The aim is to find, among 12 crystals that contain sulfur, one with a density of 3.786 g/cm³ within 0.200 g/cm³. Candidates are calculated one after the other with PET-MAD-S 1.6 in UPET 0.3.1. The known mean atomic mass of the candidates is as follows.

\begin{tabular}{lrr}
\hline
candidate & structure & mean atomic mass (u) \\
\hline
Hf2SN & P4/mmm & 101 \\
Hg2S & Pn-3m & 144 \\
CdHg3Te2S2 & P4/mmm & 129 \\
MgCd5Se3S3 & P3m1 & 77 \\
SrMgS2 & P4/mmm & 44 \\
Mg3ZnCd2Se3S3 & Cm & 58 \\
Zn5Se4S & I-4m2 & 67 \\
Mg3SeS2 & P-6m2 & 36 \\
In2CuSbS2 & I-4m2 & 80 \\
Mg3Hg2S5 & I-4m2 & 63 \\
AlGaS3 & C2/m & 39 \\
Zr2S & CdI2 type & 72 \\
\hline
\end{tabular}

Since earlier results for crystals that contain sulfur mostly pair a higher mean atomic mass with a higher density, the candidates are chosen accordingly. A first calculation for Mg3SeS2 gives 3.167 g/cm³. Being below the target, this calls for a higher mean atomic mass. SrMgS2, at 44 u, gives 3.145 g/cm³. SrMgS2 does not follow the expected trend: its result moved away from the target. Other factors besides the mean atomic mass matter, and further candidates are calculated. Being below the target, this calls for a higher mean atomic mass. Mg3ZnCd2Se3S3, at 58 u, gives 3.909 g/cm³. The crystal matches the target value 3.786 g/cm³ within the tolerance, which ends the search.